This search varies the biaxial strain in the (11-20) plane for AlBP2 (R3m). The target is a mean nearest-neighbour distance of 2.0684 Å, give or take 0.0010 Å. The calculations use PBEsol in Quantum ESPRESSO. We can run at -1.5, -1, -0.5 and 0 %. No other settings are possible.

We start at 0 %. The result is 2.0755 Å. The current value is too high. The next setting follows from physics, because stretching a crystal usually moves its atoms apart. We choose -1 %. It yields 2.0609 Å.

By a linear estimate, the target lies at about -0.49 %. The next run is at -0.5 %, the nearest available setting. It yields 2.0681 Å. This is within the tolerance of the target, 2.0684 Å. The search ends here, after three runs.

The runs appear below in the order in which they were carried out.

```
strain (%)  mean nearest-neighbour distance (Å)
0                                        2.0755
-1                                       2.0609
-0.5                                     2.0681
```